The aim is to find the biaxial strain in the (0001) plane at which the maximum atomic spin moment of VAlO3 (R-3) reaches 1.793 μB, within 0.003 μB. This is determined by calculations with PBEsol in VASP. Runs can be performed at -4.5, -3, -1.5 and 0 %, and at no other setting.

A first calculation at −1.5 % gives 1.786 μB.

This is below the target, and a single run does not show which way to go, so a second run is made at −4.5 %. It gives 0.871 μB.

The step went the wrong way, so the search turns to 0 %, on the opposite side. The result is 1.794 μB.

The result agrees with the target of 1.793 μB within the tolerance, so no further runs were made.